# Reaching a wanted lattice parameter c in MgZn3Se2S2 (P3m1): a scan of the pressure

For MgZn3Se2S2 (P3m1), the pressure is varied until the lattice parameter c reaches 12.649 Å within 0.020 Å, with each run calculated by PBEsol in Quantum ESPRESSO 7.5. At settings other than 0, 2, 4 and 8 GPa, no runs could be done.

The search begins at 2 GPa, and the result there is 12.757 Å. Up to this point the value was too high. It is known that pressure usually shortens the lattice parameters, so the search moved to 8 GPa and obtained 12.475 Å. The last two runs give a linear estimate of about 4.3 GPa. The nearest setting to this is 4 GPa, where the result is 12.653 Å. The difference from the target is within the tolerance, and the search was complete after three runs.